TiSi2O6 (C222): finding the pressure that gives a chosen volume per atom

Which pressure brings the volume per atom of TiSi2O6 (C222) to 15.518 Å³, within 0.080 Å³? Calculations with PBE, carried out in CP2K, settle this. The available runs are limited to 0, 3, 6 and 12 GPa.

A first calculation at 0 GPa gives 15.971 Å³.

The current value is too high. Since pressure lowers the volume per atom, the setting should move accordingly. The next run uses 3 GPa. Its value is 15.525 Å³. The result falls within the tolerance around the target. The search is complete after two runs.